Finding the biaxial strain in the (0001) plane that gives AlIn3O6 (R3) the band gap I want

The question is at which biaxial strain in the (0001) plane the band gap of AlIn3O6 (R3) reaches 1.364 eV, within 0.020 eV, and PBE calculations in CP2K 2026.2 are used to find it. Runs are only possible at -1.6, -0.8, 0, +0.8 and +1.6 %, so the answer has to come from one of those settings.

A first calculation at 0 % comes out at 1.439 eV. The result lies above the target, and a second run at -0.8 % is needed to see which way the value moves. It comes out at 1.512 eV. Drawing a straight line through the two most recent points puts the target near +0.82 %, so the next run is at +0.8 %, the closest setting available, and it yields 1.354 eV. That is within the tolerance of the target, so the search stops here.